We ask at which biaxial strain in the (0001) plane the strain normal to the plane of EuPbTeSe (R3m) reaches -0.89 %, within 0.20 %. We answer this with PBEsol calculations in VASP. Calculations are available only at -1.5, -0.75, +0.75 and +1.5 %.

The first run, at +1.5 %, gives -1.68 %.

The current result is too low. It is known that a crystal that is stretched in a plane usually gets thinner across it. This points to +0.75 %, which yields -0.84 %.

The target, -0.89 %, is thus met within the tolerance. In total the search took two runs.

Interpolating the runs, we estimate that +0.795 % would give exactly -0.89 %.